This part of the data set asks which of 15 crystals with the Heusler structure has a minimum optical phonon frequency of 185 cm⁻¹, within 5 cm⁻¹. The minimum optical phonon frequency is calculated for one candidate at a time with PET-OMat-S in UPET 0.3.1. Listed below is the bulk modulus for each candidate, known from calculations carried out earlier.

```
candidate  bulk modulus (GPa)
MgCdAg2                    68
TiCo2Mo                   174
ZnNi2Pb                   111
Ti2CrPt                   182
MgScAg2                    73
Ac2ZnHg                    41
AlCo2Mo                   179
LiAgPd2                    96
Al2NiAg                   128
AlNi2W                    210
ZnNi2Ge                   146
Li2MnSn                    40
CrCo2Si                   217
NaLi2As                    33
CdCu2Pb                    68
```

Among crystals with the Heusler structure, earlier results suggest that a higher bulk modulus mostly goes with a higher minimum optical phonon frequency. The search uses this to choose the next candidate. The search begins with LiAgPd2, which gives 116 cm⁻¹. Too low, so the next choice is Ti2CrPt, whose bulk modulus is higher (182 GPa). The result is 191 cm⁻¹. Drawing a straight line through the last two points gives a bulk modulus of roughly 175 GPa for the target, and the nearest remaining candidate, TiCo2Mo (174 GPa), yields 167 cm⁻¹. The last result is too low, so a crystal with a higher bulk modulus is next: AlCo2Mo, whose bulk modulus is 179 GPa. It gives 185 cm⁻¹. The search stops here, since this crystal is the one that was looked for.